### How to tune the Fermi velocity of Ca3Ga (Fm-3m) through the pressure

For Ca3Ga (Fm-3m), we want to find the pressure at which the Fermi velocity comes to 3.490 ×10⁵ m/s, within 0.020 ×10⁵ m/s. We answer this with calculations using LDA in FLEUR MaX-R8.1. Before these calculations, the crystal structures had been relaxed with r2SCAN. It helps to know from the start that runs are possible only at 0, 2, 4 and 6 GPa and at no setting in between.

We begin at 0 GPa. This first run gives 3.865 ×10⁵ m/s. With 4 GPa, the next run gives 3.498 ×10⁵ m/s. We chose this setting because the first run, made at one end of the range, gave a value that was too high, which leaves only the settings on one side. This is within the tolerance, so we stop. In total the search needed two runs.